### KMnF3 (cubic perovskite): adjusting biaxial strain in the (001) plane to reach a required mean nearest-neighbour distance

In this example, runs with PET-OMat-S in UPET are made at different settings of biaxial strain in the (001) plane until the mean nearest-neighbour distance of KMnF3 (cubic perovskite) lies within 0.002 Å of 2.276 Å. Calculations are available only at the following settings: -2, -1, 0, +1 and +2 %.

A first calculation at +1 % gives 2.312 Å. The value so far is too high. Since stretching a crystal usually moves its atoms apart, the next setting is -1 %, which gives 2.292 Å. A straight line through the last two runs reaches the target at about -2.6 %. The nearest available setting is -2 %, which gives 2.276 Å. Since this value is within the tolerance, no further run is needed. In total, the search took three runs.